Density screening across crystals that contain cobalt

Sought: a crystal, out of 12 crystals that contain cobalt, whose density is within 0.3 g/cm³ of 4.9 g/cm³. Method: PBEsol. Program: GPAW. One candidate per run.

The following table gives the mean atomic mass, known beforehand, for every candidate.

```
candidate           mean atomic mass (u)
MnFeCo3Pd3 (P2/m)                     76
Ti2Co5Ir (Amm2)                       73
Co5O8 (F-43m)                         33
Ti3CoPd2Ge3 (Amm2)                    70
CoNiSi2 (P2_1)                        43
Co2RhRu (Cmmm)                        80
Co3Ni3Ru2 (P4mm)                      69
TaCo (WC type)                       120
CoNi2W (F-43m)                        90
TiAl8Co4 (I4/mmm)                     38
Co2Ni2As3P (Pmm2)                     61
TiCo2Hg (Heusler)                     92
```

Among crystals that contain cobalt, a higher mean atomic mass mostly goes with a higher density, according to earlier results. The choice of the next candidate follows this trend.

1. First, Co2RhRu is calculated, giving 11.2 g/cm³.
2. Since the result exceeds the target, the search turns to TiAl8Co4, whose mean atomic mass is lower, at 38 u. Its result is 4.8 g/cm³.

This meets the target within the tolerance, and the search among the crystals ends here.